## Searching among crystals that contain tantalum for a prescribed band gap

To identify which of 12 crystals that contain tantalum reaches a band gap of 3.1 eV within 0.2 eV, the band gap is calculated candidate by candidate with HSE06+D3(BJ) as implemented in the unnamed plane-wave code. The crystal structures had previously been relaxed with PBEsol.

The mean atomic mass is already known for each candidate and is listed in the following table.

```
candidate	mean atomic mass (u)
LiTaO3 (R3c)	47
TaNbO5 (Pm)	51
SrTaNO2 (Ama2)	63
Li2TaNbO6 (R3)	38
LiTaO3 (R-3c)	47
TaSbO5 (Pm)	55
ScTaO4 (Pnc2)	48
La2TaSbO8 (Cm)	59
SrTaNO2 (Pmc2_1)	63
TaTeS (F-43m)	114
TaVS5 (Pm)	56
SrTaNO2 (I4/mcm)	63
```

Among crystals that contain tantalum, a higher mean atomic mass has been found in earlier results to go mostly with a smaller band gap, and the selection was guided accordingly. The search is begun with SrTaNO2 (Pmc2_1), giving 2.2 eV. The value is too low, and TaVS5, having a lower mean atomic mass of 56 u, is therefore examined. It gives 0.0 eV. Contrary to expectation, the calculation of TaVS5 moves the result away from the target. The mean atomic mass is thus not all that counts, and the search is continued. To raise the result, a crystal with a lower mean atomic mass is selected: Li2TaNbO6 (38 u). Its calculation yields 5.1 eV. To lower the result, a crystal with a higher mean atomic mass is selected: TaSbO5 (55 u). Its calculation yields 3.0 eV. This crystal is therefore the one that was sought, and the search was concluded after four runs.